# Finding the pressure that gives ZrTi4Nb3N8 (R3m) its target lattice parameter a

This memo tracks a search: for ZrTi4Nb3N8 (R3m), what pressure brings the lattice parameter a to 2.993 Å within 0.003 Å? Each run uses LDA in the unnamed plane-wave code. For this study, runs are limited to 0, 5, 10 and 20 GPa, with nothing in between.

Starting point: 0 GPa, which gives 3.024 Å. So far the result is too high. We know that pressure usually shortens the lattice parameters, so that points to 5 GPa as the next setting. It gives 3.009 Å. A straight line through the last two runs reaches the target at about 10.3 GPa. The nearest available setting is 10 GPa, which gives 2.994 Å. That is inside the tolerance, so the search stops here after three runs.